### A crystal with the target maximum zone-centre phonon frequency without LO shift among crystals of space group P-4m2

I looked for a crystal among 9 crystals of space group P-4m2 with a maximum zone-centre phonon frequency without LO shift of 889.38 cm⁻¹, within 10.00 cm⁻¹, calculating the maximum zone-centre phonon frequency without LO shift for one candidate at a time with SCAN in VASP.

Earlier calculations provide the mean nearest-neighbour distance for each candidate, as listed in the following table.

```
candidate  mean nearest-neighbour distance (Å)
In2SbP                                  2.6463
AlInBi2                                 2.8051
Ga2SbP                                  2.4670
InAlSb2                                 2.7174
GaInAs2                                 2.5168
AlInAs2                                 2.5099
InBN2                                   1.7810
Al2SbAs                                 2.5331
ScInN2                                  2.1216
```

Earlier results for crystals of space group P-4m2 show that those with a larger mean nearest-neighbour distance mostly have a lower maximum zone-centre phonon frequency without LO shift. I used this to guide the choice of the next candidate.

For the first candidate, GaInAs2, the calculation gives 247.44 cm⁻¹. To raise the result, I turned to InBN2, which has a smaller mean nearest-neighbour distance of 1.7810 Å. Its result is 893.45 cm⁻¹. That is within the tolerance of the target, and I stopped the search at this crystal.